At which biaxial strain in the (010) plane does the mean nearest-neighbour distance of WMo3Se8 (Pmm2) come to 2.548 Å, within 0.001 Å? We settle this by calculations with GFN1-xTB in tblite. Calculations are available only at the following settings: -1.5, -0.75, 0, +0.75 and +1.5 %.

We begin at -0.75 % and obtain 2.554 Å. With the result too high, we can rely on a simple physical fact: stretching a crystal usually moves its atoms apart. The setting that this suggests next is -1.5 %, and it gives 2.548 Å. This is within the tolerance, so the search ends here after two runs.